# Finding a target band gap among crystals of space group Pm

Starting from 8 crystals of space group Pm, candidates were calculated one by one with PBE+D3(BJ) in Quantum ESPRESSO 7.5 to find one with a band gap of 0.767 eV, within 0.080 eV. Relaxed structures were taken from prior PBEsol calculations.

The table below gives the known mean atomic mass of each candidate.

```
candidate        mean atomic mass (u)
KNaH2O2                          16.0
Al4SbAs2P                        51.3
RbNaH2O2                         23.7
Mg5Cd2Hg3TeSeS8                  70.6
MgGaInSnN4                       47.9
MgZn2CdSe4                       72.9
Mg8Cd2TeSeS8                     44.1
CsNaH2O2                         31.7
```

The choice of the next candidate was guided by earlier results for crystals of space group Pm: in these, a higher mean atomic mass was mostly found together with a smaller band gap.

1. The first candidate was Mg8Cd2TeSeS8, with a band gap of 1.341 eV.
2. Since the value was too high, Al4SbAs2P was calculated next, as its mean atomic mass of 51.3 u was higher. The result was 0.759 eV.

This crystal met the target of 0.767 eV and was therefore the one sought.